Calculations with PBEsol in VASP 6.6.1 locate the biaxial strain in the (10-10) plane that brings the minimum direct gap of Mg5ZnO6 (P31m) to 2.912 eV, within 0.009 eV. The runs are restricted to 0, +1, +2 and +3 %.

The search starts at +3 %, with 2.720 eV. A value below the target at the outermost setting leaves settings on one side only. The next, +1 %, yields 2.892 eV. Continuing in the same direction to 0 % gives 2.914 eV. The target of 2.912 eV is thus met within the tolerance. Interpolation between the runs places the exact value of 2.912 eV at about +0.09 %.